We search 8 crystals that contain phosphorus for one with a band gap of 1.766 eV, within 0.020 eV. Each candidate is calculated separately with DD-r2SCANH in the unnamed plane-wave code. All crystal structures had been relaxed with r2SCAN before these calculations.

For all candidates, the mean atomic mass is known in advance:

| candidate | mean atomic mass (u) |
|---|---|
| Al2In3P5 (R3m) | 55.3 |
| B4As3P (Cm) | 37.4 |
| MgSiP2 (I-42d) | 28.6 |
| ZnSiAsP (I2_12_12_1) | 49.8 |
| BP (wurtzite) | 20.9 |
| MgSiAsP (I2_12_12_1) | 39.6 |
| B4AsP3 (Cm) | 26.4 |
| AlGa4P5 (I-4m2) | 46.1 |

Earlier results for crystals that contain phosphorus show that a higher mean atomic mass mostly goes with a larger band gap. This guides the choice.

The search begins with MgSiAsP. The result is 2.119 eV.

Too high. Next is BP, whose mean atomic mass is lower, at 20.9 u. The result is 1.754 eV.

That matches 1.766 eV. The search ends after two runs.